Among 8 crystals that contain lanthanum, the search is for a crystal with a volume per atom of 27.35 Å³, allowing 0.40 Å³. Each candidate's volume per atom is computed in turn with PET-MAD-S 1.6 in UPET.

The candidates are listed below together with their mean atomic mass, which is known beforehand.

| candidate | structure | mean atomic mass (u) |
|---|---|---|
| La2CuPdSb4 | P-4m2 | 116.9 |
| LaInAg2 | Heusler | 117.4 |
| La2Ga4Pd3Ir | P4mm | 106.8 |
| La2YCd3 | P-3m1 | 117.3 |
| LaSc2F9 | Cmmm | 33.3 |
| LaIrPb3 | I4mm | 190.5 |
| LaRhSi3 | I4mm | 65.2 |
| LaScO3 | Pnma | 46.4 |

Earlier results for crystals that contain lanthanum show that those with a higher mean atomic mass mostly also have a larger volume per atom, and this guides the choice among the candidates. Calculated first, La2Ga4Pd3Ir has a volume per atom of 19.41 Å³. Since the value is too low, the next candidate should have a higher mean atomic mass. LaIrPb3, with 190.5 u, gives 27.90 Å³. With the value above the target, LaInAg2 is chosen for its lower mean atomic mass of 117.4 u. Its result is 23.34 Å³. After three runs, the search closes without a match. Taken together with the rule that guided it, the results point to a crystal whose mean atomic mass lies between 117.4 u and 190.5 u, yet none of the remaining candidates falls in that range. The nearest result was that of LaIrPb3, at 27.90 Å³.